Choice of thickness of a film with (11-20) faces for a required surface energy in BaSi2 (CdI2 type)

The surface energy of BaSi2 (CdI2 type) depends on the thickness of a film with (11-20) faces. Target: 0.581 J/m², tolerance 0.006 J/m². Each run is a PBE calculation in VASP 6.6.1. The calculations cover 4.1, 6.1, 8.2 and 10.2 Å. No other settings are available.

Run 1 at 8.2 Å gives 0.472 J/m². The result falls short. A second setting is needed to see the slope. At 6.1 Å we get 0.542 J/m². Moving the right way, but not yet there. Next run: 4.1 Å. It gives 0.581 J/m². The result is close enough to 0.581 J/m². The search ends here, after three runs.